Which of the crystals that contain arsenic has the wanted minimum direct gap

Among 8 crystals that contain arsenic, I searched for a minimum direct gap of 1.371 eV within 0.060 eV, running HSE06@PBE in GPAW 26.7.0 for one candidate at a time. The structures had been relaxed with PBEsol beforehand.

Candidates with their known mean atomic mass:

```
candidate,mean atomic mass (u)
Al2Ga2As3P (Cm),56.14
GaInAsP (I2_12_12_1),72.61
Al2GaAs3 (Cc),58.08
B3SbAsP (Imm2),43.35
Al3GaAsP3 (Cm),39.81
Al4AsP3 (P3m1),34.47
Li4AsH (I4_1/a),17.28
NbAsO4 (Pna2_1),38.64
```

Earlier results for crystals that contain arsenic show that those with a higher mean atomic mass mostly have a smaller minimum direct gap. That guides the choice here. The calculated minimum direct gap of Al4AsP3, the first candidate, is 2.803 eV. That is above target. Next is GaInAsP, with a higher mean atomic mass of 72.61 u. Result: 1.129 eV. Fitting a line through the last two results gives a mean atomic mass of roughly 67.10 u. Of the remaining crystals, Al2GaAs3 comes closest with 58.08 u, and gives 2.264 eV. Nothing found. Going by the data collected and the rule the search follows, the window for mean atomic mass is 58.08 u to 72.61 u, and no remaining candidate sits inside it. The nearest value came from GaInAsP: 1.129 eV.